The question is at which biaxial strain in the (001) plane the volume per atom of TiZnCdSe4 (I-4) reaches 24.981 Å³, within 0.060 Å³. I answered it with PBEsol calculations in VASP. The available settings for runs are -3, -1.5, 0, +1.5 and +3 %, and no others.

The first run, at -3 %, gives 24.598 Å³. The value so far is too low. Since stretching a crystal usually gives it more volume, the next run was 0 %, which gave 25.154 Å³. A linear estimate through the last two runs gives about -0.9 %. -1.5 % is the nearest setting there, with 24.874 Å³. Between the neighbouring settings -1.5 % and 0 %, the result crosses 24.981 Å³, but neither one is within the tolerance. So no available setting meets the target. The closest result is 24.874 Å³, from -1.5 %. Linear interpolation puts 24.981 Å³ at about -0.9 %.